Calculations with PBE+D3 (PySCF) are used to find the pressure that brings the minimum direct gap of Rb2Se (antifluorite) to 2.43 eV, within 0.02 eV. All structures had been relaxed with PBEsol prior to these calculations. Calculations are available only at the following settings: 0, 0.5, 1 and 2 GPa.

Starting at 0 GPa, the calculation returns 2.24 eV. An extreme setting was tried first. Its result was too low, which leaves only the settings on one side of it. Of these, 1 GPa is run next and gives 2.42 eV. This meets the target of 2.43 eV within tolerance, and the search stops.